The question here is at which pressure the mean nearest-neighbour distance of LiGe2BiO6 (P4/mmm) reaches 1.9935 Å, within 0.0020 Å. We answer it with PBE calculations in the unnamed plane-wave code. The available settings for this search are 0, 3, 6, 9 and 12 GPa, so the answer has to be taken from these alone.

The initial setting is 6 GPa, and it gives 2.0135 Å. With the value too high, the choice of the next setting follows from the fact that pressure usually brings the atoms closer together. Accordingly, 9 GPa is tried next, and it yields 2.0039 Å. From a straight line through the latest two values, the target falls at roughly 12.2 GPa. Running the nearest setting, 12 GPa, gives 1.9949 Å. This lies within the tolerance, which completes the search.